Exercise: at which pressure does the minimum direct gap of CF4 (C2/c) reach 10.04 eV, within 0.01 eV? We answer this with calculations using r2SCAN-L in VASP 6.6.1. The atomic positions and cells had already been relaxed with HSE06+D3. The allowed settings are 0, 0.5, 1 and 1.5 GPa. We cannot run a calculation at any other setting.

The first run is at 0 GPa. It gives 9.78 eV. Since the first run sits at the end of the range and gives a value that is too low, only one direction is open. We try 1 GPa. This gives 9.97 eV. A straight line through the last two runs reaches the target at about 1.37 GPa. The nearest setting available is 1.5 GPa. It gives 10.04 eV. The result lies within the tolerance. We are done after three runs.

We now collect the runs in one table. They appear in the order in which they were made.

| pressure (GPa) | minimum direct gap (eV) |
|---|---|
| 0 | 9.78 |
| 1 | 9.97 |
| 1.5 | 10.04 |